Selecting from crystals that contain aluminium by shear modulus

Our target is a shear modulus of 12.1 GPa, with a tolerance of 3.0 GPa. The candidates are 11 crystals that contain aluminium. We compute their shear moduli one by one with MACE-MPA-0 in MACE.

Before starting, we collect the formation energy of each candidate. These results come from earlier calculations and appear in the table below.

| candidate | structure | formation energy (eV/atom) |
|---|---|---|
| AlRhRu | P3m1 | -0.33 |
| AlGa2In2Sb3As2 | Cm | -0.20 |
| AlInB4N6 | Cm | -0.60 |
| AlPd3 | Cu3Au type | -0.61 |
| Al2Co3Ag3 | Fmmm | 0.10 |
| Al4GaSb2As3 | R3m | -0.30 |
| BaCaAl8 | Cmmm | -0.21 |
| AlInBi2 | R-3m | 0.11 |
| AlCuAg | Imm2 | -0.10 |
| AlGa5Sb3As3 | P3m1 | -0.24 |
| ZnAl2Ga2CdO8 | C2/m | -2.12 |

Among crystals that contain aluminium, a higher formation energy mostly goes with a lower shear modulus. This is known from earlier results. It helps us choose the next candidate.

The first candidate is BaCaAl8. Its shear modulus comes out as 26.6 GPa. The last result lies above the target. We pick Al2Co3Ag3, since its formation energy of 0.10 eV/atom is higher. Its result is 53.5 GPa. With Al2Co3Ag3, the search took a step backwards. The formation energy is evidently not the only influence. We keep searching. We are above the target. We therefore move to a higher formation energy. The candidate AlInBi2 has 0.11 eV/atom and gives 11.6 GPa. The result agrees with the target 12.1 GPa within the tolerance. The search ends with this crystal after three runs.